### Adjusting the biaxial strain in the (010) plane to reach a wanted minimum direct gap in Zr2Br5Cl3 (P1)

Problem: at which biaxial strain in the (010) plane does the minimum direct gap of Zr2Br5Cl3 (P1) reach 2.84 eV, within 0.01 eV? We answer this with calculations using PBE+D3(BJ) in GPAW. The calculations are limited to the settings -2.4, -1.2, 0, +1.2 and +2.4 %.

We begin at 0 %. The result is 2.81 eV. The value falls short of the target. We do not yet know the direction of change, so a second run is made at +1.2 %. The result is 2.84 eV. The value matches the target within the tolerance. The search is complete after two runs.